A screen of crystals that contain tellurium by band gap

The target is a band gap of 2.01 eV, within 0.07 eV. There are 15 crystals that contain tellurium to choose from. Candidates are calculated one by one, using HSE06@PBE in GPAW 26.7.0. The crystal structures were relaxed beforehand with PBEsol.

No calculation is needed for the mean atomic mass. It is known for every candidate, as listed.

```
candidate      structure  mean atomic mass (u)
BeCdTeSe            Pmm2                 82.00
ZnCd5Te6              R3                116.09
MgZn2Te3           I-4m2                 89.64
Cd4TeS3               Cm                 84.18
Mg2TeSe            P-4m2                 63.80
MgZnBeTe3           P3m1                 80.25
Al2CdTe2Se2         Ama2                 82.79
K2HgSnTe4          I-42m                113.49
MgZnHg2Te4          Pmm2                125.16
Ga4TeSeS2             Pm                 68.70
Pb2TeSe             R-3m                155.24
Mg2Zn3PbTe6         P3m1                101.46
Mg2Cd6Te3Se4S         Cm                 90.86
Li3NbTeS3            R3m                 42.19
NbAg3Te2S2          Cmm2                 91.98
```

Among crystals that contain tellurium, a higher mean atomic mass mostly goes with a smaller band gap. Earlier results show this. We use it to pick the next candidate.

Mg2Zn3PbTe6 is calculated first. The result is 1.60 eV. Too low. The next candidate needs a lower mean atomic mass. That is Cd4TeS3, at 84.18 u. Its result is 1.20 eV. The result for Cd4TeS3 moved away from the target. This goes against the rule of thumb. So the mean atomic mass is not all that counts. The search goes on. As the result falls short of the target, the next candidate should have a lower mean atomic mass. Mg2TeSe, with 63.80 u, gives 2.76 eV. Draw a straight line through the last two results. It reaches the target near a mean atomic mass of 73.60 u. The closest remaining candidate is Ga4TeSeS2, with 68.70 u. Its result is 1.96 eV. This is the crystal we were looking for.